Among 12 crystals of space group Cm, a crystal with a transverse speed of sound of 2.52 km/s within 0.07 km/s is sought. The transverse speed of sound is calculated for one candidate at a time, with MACE-MPA-0 in MACE. The volume per atom of each candidate is known from earlier calculations and is listed below.

| candidate | volume per atom (Å³) |
|---|---|
| MgTiSe3 | 23.0 |
| BaSrAl7Ga | 22.7 |
| CoNi4Cu | 11.1 |
| Si5Ge2Sn2C | 21.2 |
| Ga5SbAs4 | 24.8 |
| Al6Sb5As | 28.7 |
| ZrHf2TiN4 | 11.4 |
| Al8In2As5P5 | 23.0 |
| CrMoCN | 9.4 |
| GaBi2SbTe6 | 33.9 |
| Al6SbN5 | 13.7 |
| Ta3Nb2C5 | 11.7 |

The choice is guided by earlier results for crystals of space group Cm, in which a larger volume per atom mostly came with a lower transverse speed of sound.

A value of 3.03 km/s is calculated for the first candidate, CoNi4Cu. With the result too high, Si5Ge2Sn2C is calculated next, as its volume per atom of 21.2 Å³ is larger. The value obtained is 2.73 km/s. A linear estimate from the last two results places the target at a volume per atom near 28.3 Å³. The closest remaining candidate is Al6Sb5As, at 28.7 Å³, which yields 2.51 km/s. The crystal sought is thereby found, and no further candidates are examined.